Which share of V replaced by W gives V (bcc) a volume per atom of 14.125 Å³, to a tolerance of 0.100 Å³? Runs with PBEsol in VASP settle the question. The settings open to calculation are restricted to 0, 25, 50, 75 and 100 %.

The search begins at 0 %, which gives 12.951 Å³.

The search began at the end of the range. That first value was too low. So the remaining settings all lie on one side. Next comes 50 %, which gives 14.184 Å³.

The result meets the target within the tolerance, and the search stops here, after two runs.